Setting the band gap of ScNbSi2O8 (I-4m2) through the biaxial strain in the (001) plane

The band gap of ScNbSi2O8 (I-4m2) should reach 2.79 eV, within 0.01 eV. The biaxial strain in the (001) plane needed for this is found from PBE calculations in VASP. Calculations are available only at the following settings: 0, +1.2, +2.4 and +3.6 %.

The first run, at 0 %, gives 2.85 eV.

A value that is too high at an extreme setting leaves one direction open. The search moves to +1.2 %, which gives 2.79 eV.

This is within the tolerance, which ends the search after two runs.